Using PBEsol in Quantum ESPRESSO 7.5, I calculated the maximum zone-centre phonon frequency without LO shift for one candidate at a time, to find which of 11 crystals that contain copper reaches 484 cm⁻¹ within 20 cm⁻¹. For each candidate, the mean nearest-neighbour distance has been calculated previously and is given in the following table.

| candidate | mean nearest-neighbour distance (Å) |
|---|---|
| AlCuTe2 (P3m1) | 2.551 |
| CsCu2I3 (Cmcm) | 2.813 |
| LiZnCu2 (Heusler) | 2.491 |
| BaCuTeF (P4/nmm) | 2.645 |
| YCuO2 (P6_3/mmc) | 1.919 |
| ZnCuO2 (P3m1) | 1.937 |
| Ga2CuIr (Heusler) | 2.601 |
| KCu4S3 (P4/mmm) | 2.420 |
| CuPN2 (I-42d) | 1.757 |
| AlCuAg (P3m1) | 2.594 |
| NaCu3O2 (R-3m) | 1.877 |

Earlier results for crystals that contain copper show that those with a larger mean nearest-neighbour distance mostly have a lower maximum zone-centre phonon frequency without LO shift. I used this to guide the choice of candidates.

Starting with LiZnCu2, I obtained a maximum zone-centre phonon frequency without LO shift of 437 cm⁻¹. The result being too low, the next candidate was KCu4S3, which has a smaller mean nearest-neighbour distance (2.420 Å). It gave 299 cm⁻¹. The value for KCu4S3 departed from the target rather than approaching it. The mean nearest-neighbour distance therefore cannot be all that matters, but the search continued. To bring the value up, the next crystal needed a smaller mean nearest-neighbour distance. I took ZnCuO2, with 1.937 Å, and the result was 485 cm⁻¹. This is the crystal I was looking for, so the search ends here.